Solution: choosing among films that contain bromine by electron affinity

We look among 11 films that contain bromine for one with an electron affinity of 1.660 eV, within 0.100 eV. Each candidate is calculated separately with PBE in GPAW. From earlier calculations we have the following values of mean nearest-neighbour distance for the candidates.

```json
[
  {"candidate": "CsGeBr2Cl(010)", "crystal structure": "Cm", "film": "16.0 Å", "mean nearest-neighbour distance (Å)": 2.729},
  {"candidate": "PbSbBrO2(100)", "crystal structure": "I4mm", "film": "3.9 Å", "mean nearest-neighbour distance (Å)": 2.314},
  {"candidate": "K3BrCl2(11-20)", "crystal structure": "P-6m2", "film": "4.5 Å", "mean nearest-neighbour distance (Å)": 3.002},
  {"candidate": "K2IBr(110)", "crystal structure": "P4/mmm", "film": "8.9 Å", "mean nearest-neighbour distance (Å)": 3.503},
  {"candidate": "NaAgBrCl(11-20)", "crystal structure": "R3m", "film": "8.3 Å", "mean nearest-neighbour distance (Å)": 2.676},
  {"candidate": "Si4Br(111)", "crystal structure": "–", "film": "13 Å, H-capped, Br at the surface", "mean nearest-neighbour distance (Å)": 2.312},
  {"candidate": "BaBrCl(100)", "crystal structure": "P4/nmm", "film": "9.9 Å", "mean nearest-neighbour distance (Å)": 3.150},
  {"candidate": "TlBr(001)", "crystal structure": "rock salt", "film": "10.2 Å", "mean nearest-neighbour distance (Å)": 3.300},
  {"candidate": "CsTlBrCl(110)", "crystal structure": "P4mm", "film": "13.7 Å", "mean nearest-neighbour distance (Å)": 3.136},
  {"candidate": "RbAuBr3(010)", "crystal structure": "C2/m", "film": "7.5 Å", "mean nearest-neighbour distance (Å)": 2.678},
  {"candidate": "K2BrCl(11-20)", "crystal structure": "R-3m", "film": "6.9 Å", "mean nearest-neighbour distance (Å)": 3.179}
]
```

For films that contain bromine, earlier results suggest a simple rule: a larger mean nearest-neighbour distance usually means a smaller electron affinity. We let this rule steer the search.

1. The first candidate is K3BrCl2(11-20), and its electron affinity comes out as 1.809 eV.
2. The value exceeds the target, so CsTlBrCl(110), with a larger mean nearest-neighbour distance of 3.136 Å, comes next and gives 1.871 eV.
3. For CsTlBrCl(110) the rule of thumb fails, since its result lies further from the target. Other factors besides the mean nearest-neighbour distance matter, and the search continues. Result above target. Next candidate K2BrCl(11-20), whose mean nearest-neighbour distance of 3.179 Å is larger. It gives 1.719 eV.

This crystal matches the target of 1.660 eV, and the search ends after three runs.